Here we search for the share of Cu replaced by Au that gives Cu2AgSn (Heusler) a volume per atom of 18.46 Å³, with a tolerance of 0.20 Å³, by running r2SCAN calculations in VASP. Runs are available at 0, 12.5, 50, 75 and 100 % and at no other settings.

To begin, we try 50 %. The result is 17.59 Å³.

Since the value is too low and one run gives no direction, we probe at 0 %. This gives 15.63 Å³.

A straight line through the last two runs reaches the target at about 72 %. The nearest available setting is 75 %, which gives 18.50 Å³.

This result is close enough to the target, so the search stops after three runs.